Selecting from crystals of space group Cmme by net spin moment per atom

The aim is to find, among 10 crystals of space group Cmme, one with a net spin moment per atom of 0.5 μB (tolerance 0.1 μB). Candidates are calculated one by one using PBEsol in VASP 6.6.1. The table below lists the density of states near the Fermi level of each candidate, taken from earlier calculations.

| candidate | DOS within 0.2 eV of the Fermi level (states/eV per atom) |
|---|---|
| CoCu3 | 0.601 |
| FeMo | 0.760 |
| HfCoIrSi2 | 0.451 |
| MnFe2 | 1.279 |
| NiCu3 | 0.655 |
| HfCoPtSi2 | 0.519 |
| MnFe | 1.418 |
| FeCo | 1.127 |
| Fe2Ni | 1.076 |
| KMnFeAs2 | 0.645 |

Earlier results for crystals of space group Cmme show that those with a higher density of states near the Fermi level mostly have a larger net spin moment per atom, and this guided the choice of candidates.

The search begins with MnFe2, whose net spin moment per atom comes out at 1.7 μB.

With the result too high, the next choice is FeMo, which has a lower density of states near the Fermi level (0.760 states/eV per atom). The calculation gives 1.0 μB.

To bring the value down, a candidate with a lower density of states near the Fermi level is needed. HfCoPtSi2, whose density of states near the Fermi level is 0.519 states/eV per atom, gives 0.0 μB.

Taking the last two results as points on a straight line places the target at a density of states near the Fermi level near 0.639 states/eV per atom. With 0.645 states/eV per atom, KMnFeAs2 is the nearest remaining candidate. It gives 0.5 μB.

This crystal meets the target within the tolerance, and the search finished after four runs.